**Which biaxial strain in the (001) plane gives LuIO (P4/nmm) the wanted volume per atom**

The volume per atom of LuIO (P4/nmm) should come to 23.011 Å³, within 0.060 Å³. The question is which biaxial strain in the (001) plane achieves this, and PBE+D3(BJ) calculations in VASP settle it. Runs were possible at a fixed set of values, namely -2, -1, 0, +1 and +2 %.

The first run, at 0 %, gives 22.489 Å³. The value stands too low at this point. Because stretching a crystal usually gives it more volume, the right move is clear. The search goes to +1 %. There it finds 22.770 Å³. Following a straight line through the last two points leads to about +1.9 %. The nearest setting on offer is +2 %, and it yields 23.046 Å³. This result is close enough to the target of 23.011 Å³. The search is over after three runs.